The minimum direct gap of crystals of three elements and a search for a target value

Among 10 crystals of three elements, I look for one with a minimum direct gap of 4.4 eV, allowing 0.1 eV either way. Each candidate is calculated separately with PW91 in Quantum ESPRESSO 7.5. The geometries were fixed in advance by a relaxation with PBEsol, and these calculations used them as they were.

For every candidate I already know the mean atomic mass, as the following table shows.

```
candidate         mean atomic mass (u)
InTlS2 (R-3m)                       96
ZnIn2O4 (spinel)                    51
ScGaO3 (R3)                         33
Al2GaP3 (Imm2)                      36
AlInP2 (R3m)                        51
ZrHfO4 (Pban)                       56
ZrHfSe4 (P4/nbm)                    98
ZnGa2O4 (spinel)                    38
YSc3O6 (R3)                         32
PbZrO3 (Pnma)                       69
```

Earlier results on crystals of three elements link a higher mean atomic mass to a smaller minimum direct gap in most cases, and I rely on that when picking candidates.

I start with PbZrO3, whose minimum direct gap comes out as 2.7 eV.

Too low, so the next candidate should have a lower mean atomic mass. I pick Al2GaP3, with 36 u, which gives 1.9 eV.

The result for Al2GaP3 moved away from the target, against the rule of thumb, so the mean atomic mass is not all that counts. I carry on with the search. To bring the value up, I go to a crystal with a lower mean atomic mass: YSc3O6 (32 u). It gives 4.4 eV.

This candidate is the one I wanted, found after three runs.